This section records a search for the pressure at which the density of Nb5CN4 (R-3m) equals 7.96 g/cm³ to within 0.01 g/cm³. All runs used PET-OMat-S in UPET. Calculations are possible at 0, 1.5, 3 and 6 GPa only, and at no other setting.

At 0 GPa, the first run gives 7.92 g/cm³. So far the value is too low. Since pressure raises the density, I moved to 1.5 GPa, which gives 7.96 g/cm³. The result meets the target of 7.96 g/cm³ within the tolerance, so the search ends after two runs.